For 13 crystals that contain titanium, the maximum zone-centre phonon frequency without LO shift is calculated successively with PET-OMAD-S in UPET until one is found with a value of 367 cm⁻¹, within 20 cm⁻¹. Previous calculations have established the bulk modulus of each candidate, and these values are summarized in the table.

```
candidate   structure  bulk modulus (GPa)
Ti2Al5W          Pmm2              122.84
HfTiMo2C4        C2/m              273.05
ZrTiSi2         P-6m2              122.84
Ti2Nb4C3        P-3m1              169.55
Zr2TiN3          P2/m              245.25
SrTiB4C4         P4/m              166.13
ZrHfTiN3         Imm2              241.99
Mg2TiGeSe6         R3               61.03
Ti3Mo3C2O4      P-3m1              256.83
TiTaSi2Ge2       F222              148.26
Ti2VCN2        I4/mmm              275.01
HfTi2WSi4          Pm              165.14
Ti2TaSi6         C222              151.19
```

Earlier results for crystals that contain titanium show that those with a higher bulk modulus mostly have a higher maximum zone-centre phonon frequency without LO shift, and this tendency guides the choice of candidates. The first calculation concerns Ti2TaSi6 and yields a maximum zone-centre phonon frequency without LO shift of 389 cm⁻¹. This result is too high, so a crystal with a lower bulk modulus is taken next: TiTaSi2Ge2, whose bulk modulus is 148.26 GPa. It gives 371 cm⁻¹. With this value the search is complete, as this crystal meets the requirement.